We look for a Fermi velocity of 3.5 ×10⁵ m/s, within 0.2 ×10⁵ m/s, among 8 crystals of space group R-3m that contain copper. One crystal is calculated at a time. The method is PBE, and the program is Elk 10.4.9. Before these calculations, all structures had been relaxed with PBEsol.

The mean atomic masses of all candidates are known in advance. They are shown below.

```
candidate  mean atomic mass (u)
CuSbSe2                      86
ZnCuO2                       40
NiCu                         61
CuMo                         80
CuSbTe2                     110
ZnCu                         64
CuRu                         82
TiCu                         56
```

The choice of candidate relies on earlier results for crystals of space group R-3m that contain copper. In those results, the Fermi velocity is mostly higher where the mean atomic mass is higher.

1. Candidate one is ZnCu. Its calculated Fermi velocity is 11.5 ×10⁵ m/s.
2. The last result is too high. A lower mean atomic mass should help, so TiCu (56 u) is calculated. It gives 3.4 ×10⁵ m/s.

This crystal reaches 3.5 ×10⁵ m/s within the tolerance. The search stops here.